### Target isotopically pure lattice thermal conductivity at 300 K among crystals that contain calcium

Which of 11 crystals that contain calcium has an isotopically pure lattice thermal conductivity at 300 K of 7.01 W/(m K), to within 0.40 W/(m K)? Calculations with PBEsol in VASP 6.6.1, one candidate at a time, answer this. Earlier calculations give the following transverse speeds of sound for the candidates.

| candidate | transverse speed of sound (km/s) |
|---|---|
| CaBe2As2 (P-3m1) | 3.5 |
| Ca2AsI (R-3m) | 2.3 |
| Ca2MgTe3 (P-3m1) | 2.4 |
| CaMg3S4 (Pm-3m) | 4.3 |
| CaMg2AsP (P3m1) | 3.7 |
| CaZn2P2 (P-3m1) | 3.4 |
| CaMg2N2 (P-3m1) | 5.1 |
| Ca2MgS3 (P-3m1) | 4.0 |
| Ca2MgSe3 (P-3m1) | 3.0 |
| Ca2Si (antifluorite) | 3.6 |
| CaSnB2O6 (R-3) | 3.8 |

Earlier results for crystals that contain calcium show that those with a higher transverse speed of sound mostly have a higher isotopically pure lattice thermal conductivity at 300 K, which guides the choice. The search begins with Ca2MgS3, giving 11.08 W/(m K). Too high, then, so we look for a lower transverse speed of sound and pick CaBe2As2 (3.5 km/s). The result is 28.73 W/(m K). Against the rule of thumb, CaBe2As2 ends up further from the target. The transverse speed of sound is therefore only part of the picture, and the search continues. Since the value is too high, a crystal with a lower transverse speed of sound comes next. That is Ca2AsI, at 2.3 km/s, and it yields 1.94 W/(m K). The linear estimate from the last two results is a transverse speed of sound of about 2.5 km/s. The closest remaining candidate is Ca2MgTe3, at 2.4 km/s, which gives 4.08 W/(m K). This is below the target, so we move to a crystal with a higher transverse speed of sound, namely Ca2MgSe3 (3.0 km/s), which gives 6.73 W/(m K). This crystal is the one sought, which ends the search after five runs.